For Ga2In3N5 (Cm), find the strain along [010] under uniaxial stress that gives a volume per atom of 14.344 Å³, to within 0.008 Å³. You compute each setting with PET-OMat-S in UPET 0.3.1. Only the settings -0.75, 0, +0.75 and +1.5 % are available for runs.

A first calculation at 0 % gives 14.239 Å³.

So far the result is too low. We know that stretching a crystal usually gives it more volume. This tells us which side to search, and the next run uses +0.75 %, which gives 14.294 Å³.

A straight line through the two latest points meets the target at roughly +1.43 %. At +1.5 %, the nearest setting, the result is 14.344 Å³.

This lies within the tolerance, so the search stops.

For reference, the table below repeats each run from this section in the order in which it was performed.

| strain (%) | volume per atom (Å³) |
|---|---|
| 0 | 14.239 |
| 0.75 | 14.294 |
| 1.5 | 14.344 |